This section describes a search for the pressure that brings the density of Ti2InC (P6_3/mmc) to 6.64 g/cm³, within 0.02 g/cm³. All runs use PET-OMAD-S in UPET 0.3.1. Runs can be carried out at 0, 2.5, 5, 7.5 and 10 GPa only.

The first run, at 0 GPa, gives 6.30 g/cm³. The present value is too low. As pressure raises the density, the appropriate next setting is 5 GPa. The calculation at this setting gives 6.53 g/cm³. On a linear estimate from the last two runs, the target lies near 7.4 GPa. The closest setting available is 7.5 GPa, and the result there is 6.64 g/cm³. This is sufficiently close to 6.64 g/cm³, and the search concludes at this point.